The question was which of 10 crystals that contain gallium has a band gap of 1.64 eV, within 0.10 eV. We calculated the band gap for one candidate at a time with HSE06 in VASP 6.6.1. All calculations started from structures that had been relaxed with r2SCAN.

The mean atomic mass was already known for every candidate and is listed below.

```json
[
  {"candidate": "ScGaCu2O4 (Imm2)", "mean atomic mass (u)": 38.2},
  {"candidate": "YGaInN3 (Imm2)", "mean atomic mass (u)": 52.6},
  {"candidate": "Ga3In2Sb5 (I-4m2)", "mean atomic mass (u)": 104.8},
  {"candidate": "ScGaSiGeO7 (P1)", "mean atomic mass (u)": 29.8},
  {"candidate": "GaSb (I-4m2)", "mean atomic mass (u)": 95.7},
  {"candidate": "GaN (wurtzite)", "mean atomic mass (u)": 41.9},
  {"candidate": "ZnGa2In2CuO8 (Pm)", "mean atomic mass (u)": 44.7},
  {"candidate": "AlGa3SbAsP2 (Cm)", "mean atomic mass (u)": 61.8},
  {"candidate": "GaAlP2 (I-42d)", "mean atomic mass (u)": 39.7},
  {"candidate": "YSc6GaN8 (C2)", "mean atomic mass (u)": 33.8}
]
```

We used a trend from earlier results for crystals that contain gallium: those with a higher mean atomic mass mostly have a smaller band gap.

For AlGa3SbAsP2, the first candidate, the result was 1.25 eV.

The value was below the target. We moved to a lower mean atomic mass and took YGaInN3 (52.6 u), which gave 1.65 eV.

The result was within the tolerance, and the search ended with this crystal.